At what biaxial strain in the (0001) plane does the mean nearest-neighbour distance of TaNbCN (P3m1) reach 2.1857 Å, within 0.0020 Å? Calculations with PBEsol in VASP 6.6.1 answer this question. The available runs are limited to -2.4, -1.2, 0, +1.2 and +2.4 %.

At 0 %, the calculation yields 2.1976 Å. The current value is too high. Since stretching a crystal usually moves its atoms apart, the setting should move accordingly. The next run uses −1.2 %. Its value is 2.1870 Å. At −1.2 %, the value of 2.1870 Å lies within the tolerance. The search ends after two runs.